The question considered is which of 9 crystals that contain cadmium reaches a maximum zone-centre phonon frequency without LO shift of 285.8 cm⁻¹, with a tolerance of 8.0 cm⁻¹. The maximum zone-centre phonon frequency without LO shift is computed candidate by candidate, with rVV10 in the unnamed code.

For every candidate, the mean atomic mass is available in advance, as shown here.

| candidate | mean atomic mass (u) |
|---|---|
| CdGe2Cl6 (P-3m1) | 52.3 |
| CdI2 (R-3m) | 122.1 |
| CdAu (CsCl type) | 154.7 |
| Cd3SnTe2Se2 (Pm) | 108.6 |
| CdSnS2 (P-6m2) | 73.8 |
| Al2Cd2Se5 (P-3m1) | 74.8 |
| MgCdS2 (P-6m2) | 50.2 |
| CdSnS2 (P4/mmm) | 73.8 |
| CdPbPF (P4/nmm) | 92.4 |

Among crystals that contain cadmium, a higher mean atomic mass has mostly gone with a lower maximum zone-centre phonon frequency without LO shift in earlier results, and the search uses this as a guide. The first candidate is Al2Cd2Se5, with a maximum zone-centre phonon frequency without LO shift of 433.6 cm⁻¹. The value is above the target. Next comes a crystal with a higher mean atomic mass: CdI2, at 122.1 u. Its result is 141.4 cm⁻¹. On a straight line through the last two points, the target corresponds to a mean atomic mass of approximately 98.7 u. The nearest remaining crystal, CdPbPF (92.4 u), gives 278.2 cm⁻¹. This crystal is the one that was sought, and the search ends here.